### Finding the biaxial strain in the (100) plane that gives ZnCdBr2Cl2 (Cm) a chosen mean nearest-neighbour distance

The aim is to find the biaxial strain in the (100) plane that gives ZnCdBr2Cl2 (Cm) a mean nearest-neighbour distance of 2.5718 Å, to within 0.0010 Å. Runs with PET-MAD-S 1.6+D3(BJ) in UPET 0.3.1 settle the question. Runs are available only at the following settings: 0, +1, +2 and +3 %.

The first run, at 0 %, gives 2.5509 Å. The value so far is too low. Since stretching a crystal usually moves its atoms apart, the next setting to try is +2 %, and it gives 2.5644 Å.

A linear estimate from the last two runs points to about +3.1 %. The run is made at +3 %, the nearest available setting, and yields 2.5722 Å. This result is close enough to the target of 2.5718 Å, and the search stops after three runs.